## AlSb (zinc blende): adjusting share of Sb replaced by As to reach a required density

At which share of Sb replaced by As does the density of AlSb (zinc blende) reach 3.600 g/cm³, within 0.020 g/cm³? This is answered by calculations with PET-OMat-S in UPET 0.3.1. For this question, the available settings are 0, 25, 50, 75 and 100 % only.

The first run, at 0 %, gives 4.086 g/cm³. An extreme setting was used first, and the value it produced is above the target. Because no setting lies further out, the search proceeds inward to 25 %, which gives 3.997 g/cm³. Since the last step did not go far enough, the search proceeds to 50 %, where the result is 3.887 g/cm³. The direction was right, but the value is still short of the target. A run further along, at 100 %, gives 3.592 g/cm³. This meets the target of 3.600 g/cm³ within the tolerance. The search is complete.

The table below lists all runs described above, in the order in which they were made.

```
share replaced (%)  density (g/cm³)
0                             4.086
25                            3.997
50                            3.887
100                           3.592
```